## Picking a crystal from crystals that contain arsenic by its Grüneisen parameter

Which of these 14 crystals that contain arsenic has a Grüneisen parameter of 1.23, within 0.04? I calculated the Grüneisen parameter with PBEsol in VASP, one candidate at a time. The table below gives the formation energy of each candidate, taken from earlier calculations.

| candidate | structure | formation energy (eV/atom) |
|---|---|---|
| AlB3As4 | P-43m | 0.08 |
| Ga4AsP3 | P-43m | -0.38 |
| Al4SbAs2P | P-42m | -0.35 |
| GaIn2SbAs2 | I-4m2 | -0.15 |
| La4Sb3As | Pm-3m | -1.29 |
| AlGaIn2As4 | P-42m | -0.27 |
| Al2BAsP2 | I-4m2 | -0.22 |
| SrSn2As2 | R-3m | -0.56 |
| BaAuAs | P6_3/mmc | -0.95 |
| BiAsO4 | I4_1/a | -1.39 |
| Y2AsPO8 | I-4m2 | -2.81 |
| Al2InAsP2 | P3m1 | -0.38 |
| Ta2AsP | Pc | -0.79 |
| NiAsS | P2_13 | -0.42 |

The choice follows a trend seen earlier among crystals that contain arsenic, where a higher formation energy mostly goes with a smaller Grüneisen parameter.

I started with GaIn2SbAs2, which gives 0.66. Since the result is below the target, I picked BaAuAs, with a lower formation energy of -0.95 eV/atom. Its result is 1.63. By a straight line through the two latest results, the target lies near a formation energy of -0.62 eV/atom. So next is SrSn2As2, at -0.56 eV/atom: 1.23. This is the crystal I was looking for, so the search ends here.